## Finding a crystal with a given effective hole mass among crystals of space group P3m1

The aim is to identify, among 10 crystals of space group P3m1, one with an effective hole mass of 0.24 mₑ (within 0.02 mₑ), calculating candidates one after another with LDA in FLEUR MaX-R8.1. For every crystal, the structure entering these calculations had first been relaxed with PBE+D3(BJ).

From earlier calculations, the minimum direct gap is already known for every candidate. These values are collected below.

```
candidate   minimum direct gap (eV)
ZrSeS                         1.121
Al4Se3S                       1.995
Zr2SeS3                       0.932
CuSbPCl                       0.778
ZrHfSn2S8                     1.440
ZrPI                          1.605
GaInS2                        0.709
Hf2SeS3                       1.208
Mo2SeS3                       1.335
GaIn3Se2S2                    0.370
```

In earlier results for crystals of space group P3m1, a larger minimum direct gap usually came with a larger effective hole mass. Candidates were selected with this in mind.

The search opens with CuSbPCl, whose effective hole mass comes out at 0.61 mₑ.

Too high. A crystal with a smaller minimum direct gap is chosen, GaIn3Se2S2 (0.370 eV), and gives 0.24 mₑ.

This matches 0.24 mₑ within the tolerance, and the search ends with this crystal.